**Finding the share of Al replaced by Ga that gives AlN (wurtzite) a chosen transverse speed of sound**

Using r2SCAN in VASP, we search for the share of Al replaced by Ga at which the transverse speed of sound of AlN (wurtzite) comes to 4.492 km/s, allowing a deviation of 0.060 km/s. We can run the calculation only at 0, 25, 50, 75 and 100 %.

The first run, at 25 %, gives 5.622 km/s. We are above the target but cannot yet tell which way to move, so we calculate at 75 % as well. This gives 4.613 km/s.

The last step goes the right way but not far enough, so we move on to 100 %. It gives 4.309 km/s. The target 4.492 km/s falls between the results for 75 % and 100 %, which neighbour each other among the settings. Since neither result lies within the tolerance, the search ends with 75 % as the closest setting, at 4.613 km/s. A straight line between the two results reaches the target near 85 %.

All runs from the preceding discussion appear in the table below in the order of their execution.

```
share replaced (%)  transverse speed of sound (km/s)
25                                             5.622
75                                             4.613
100                                            4.309
```